Target: a formation energy of −0.259 eV/atom, within 0.060 eV/atom. Candidates: 10 crystals of space group C2/m that contain nitrogen. Method: PET-OMat-S in UPET, one candidate per run. Previous calculations provide the following mean nearest-neighbour distance for the candidates.

| candidate | mean nearest-neighbour distance (Å) |
|---|---|
| CrMo3N2 | 2.038 |
| ZrHf2Sn3N8 | 2.137 |
| Zr2TiN3 | 2.214 |
| Sc2InN3 | 2.246 |
| Hf3Nb3C2N4 | 2.231 |
| Hf5SnN6 | 2.225 |
| Hf2TiN3 | 2.191 |
| AlIn2N3 | 2.157 |
| HfGeN2 | 2.156 |
| Sc3InN4 | 2.246 |

Earlier results for crystals of space group C2/m that contain nitrogen show that those with a larger mean nearest-neighbour distance mostly have a lower formation energy. This guides the choice of candidates.

For Hf3Nb3C2N4, the first candidate, the formation energy is −1.224 eV/atom.

The result falls short of the target. Next comes ZrHf2Sn3N8, whose mean nearest-neighbour distance is smaller at 2.137 Å. Result: −0.729 eV/atom.

The last two results define a straight line that reaches the target at a mean nearest-neighbour distance of about 2.048 Å. The next candidate, CrMo3N2 (2.038 Å), gives −0.268 eV/atom.

The search ends with this crystal.